Screening crystals of 5 elements by minimum direct gap

Which of 9 crystals of 5 elements has a minimum direct gap of 3.26 eV, within 0.10 eV? Minimum direct gap is calculated one candidate at a time with PBEsol in VASP 6.6.1.

The mean nearest-neighbour distance of each candidate is known from earlier calculations.

| candidate | structure | mean nearest-neighbour distance (Å) |
|---|---|---|
| Na2BH4ClO4 | P4/nmm | 1.368 |
| Na2SiSnCO7 | P2_1/m | 1.656 |
| SrCaTiSnO6 | P4mm | 2.078 |
| TiZnCu2Se2S2 | Fmm2 | 2.302 |
| SrMgZrHfO6 | Pmm2 | 2.083 |
| BaNa2MgP2O8 | P-3m1 | 1.781 |
| MgSc2Al2CdO8 | Pm | 1.945 |
| NaTiSnBiO6 | R3 | 2.055 |
| Rb2SrSnIBr5 | Pmmm | 3.133 |

Earlier results for crystals of 5 elements show that those with a larger mean nearest-neighbour distance mostly have a smaller minimum direct gap. This guides the choice.

Beginning with NaTiSnBiO6, the result is 2.50 eV. The value lies below the target, and a candidate with a smaller mean nearest-neighbour distance is taken: Na2SiSnCO7 (1.656 Å), which gives 3.23 eV. This is the crystal sought, found after two runs.